# Screening crystals of the NiAs type for a target density

To find a crystal among 16 crystals of the NiAs type whose density equals 9.3 g/cm³ within 0.2 g/cm³, we calculated the density candidate by candidate using PET-MAD-S 1.6 in UPET. For all candidates, the mean atomic mass is available in advance and is summarized below.

| candidate | mean atomic mass (u) |
|---|---|
| PdTe | 117.01 |
| TiGe | 60.25 |
| BiAs | 141.95 |
| GaP | 50.35 |
| BaO | 76.66 |
| HgTe | 164.09 |
| HfP | 104.73 |
| PdGe | 89.53 |
| YN | 51.46 |
| TiO | 31.93 |
| MgTe | 75.95 |
| InSe | 96.90 |
| CuSn | 91.13 |
| ZnCu | 64.46 |
| NaBi | 115.98 |
| GeSn | 95.67 |

The choice of candidates was guided by earlier results for crystals of the NiAs type, in which a higher mean atomic mass mostly goes together with a higher density.

1. The search started with InSe, whose density comes out as 6.3 g/cm³.
2. This is below the target, so we turned to a crystal with a higher mean atomic mass, namely HgTe (164.09 u), which gives 9.4 g/cm³.

Its value matches the target of 9.3 g/cm³ within the tolerance, so this is the crystal that was sought.